Which share of Fe replaced by Pt brings FeNi (P4/mmm) to the wanted volume per atom?

The task is to find the share of Fe replaced by Pt that brings the volume per atom of FeNi (P4/mmm) to 12.0 Å³, within 0.1 Å³. Calculations with PBEsol in the unnamed code answer it. We restrict the search to 0, 25, 50, 75 and 100 %, since the setup allows runs at these settings only.

At 100 %, the first calculation yields 12.8 Å³.

At the outermost setting the first run gives a value that is too high. The remaining candidates all lie on one side, and the next run, with 50 %, gives 12.0 Å³. This is within the tolerance, so the search ends.